## Selection of a crystal with a required shear modulus from crystals of space group Pmm2

This entry records the search for a crystal, among 12 crystals of space group Pmm2, with a shear modulus of 79.43 GPa, within 5.00 GPa. The shear modulus is calculated with MACE-MPA-0 in MACE, one candidate at a time.

The table below shows the volume per atom of each candidate, as obtained in earlier calculations.

\begin{tabular}{lr}
\hline
candidate & volume per atom (Å³) \\
\hline
TaNb3P4 & 15.5 \\
AlIn3Sb3P & 31.4 \\
In2NiCuAg4 & 17.2 \\
TaNb3N4 & 10.9 \\
Al2Ni6BiSb & 15.2 \\
Ti2NbCo8Cu & 12.4 \\
CoCu5Sn2 & 14.1 \\
Zr2Pt2Si3Ge & 16.9 \\
Si11Ge & 20.7 \\
BaTi2SnO6 & 15.2 \\
ZrHfSiSnO8 & 12.5 \\
VWC2 & 9.8 \\
\hline
\end{tabular}

Previous results for crystals of space group Pmm2 suggest that the shear modulus is mostly lower when the volume per atom is larger, and the candidates are chosen accordingly.

For the first candidate, In2NiCuAg4, the calculation yields 22.58 GPa. Too low. The search turns to TaNb3N4, whose volume per atom of 10.9 Å³ is smaller, and finds 151.76 GPa. A straight line through the last two results puts the target at a volume per atom of about 14.4 Å³. Among the remaining candidates, CoCu5Sn2 comes nearest, with 14.1 Å³, and it gives 39.31 GPa. The straight line defined by the last two results meets the target at a volume per atom of approximately 13.0 Å³. The next calculation is therefore for ZrHfSiSnO8, whose volume per atom of 12.5 Å³ is the closest available, and it gives 56.65 GPa. With the value too low, Ti2NbCo8Cu is chosen next for its smaller volume per atom of 12.4 Å³. The calculation returns 72.70 GPa. The search ends here without a match. Judging by the results obtained so far and by the rule that guided the search, the crystal sought should have a volume per atom between 10.9 Å³ and 12.4 Å³, yet none of the candidates not yet computed falls within that interval. The closest value found was that of Ti2NbCo8Cu, at 72.70 GPa.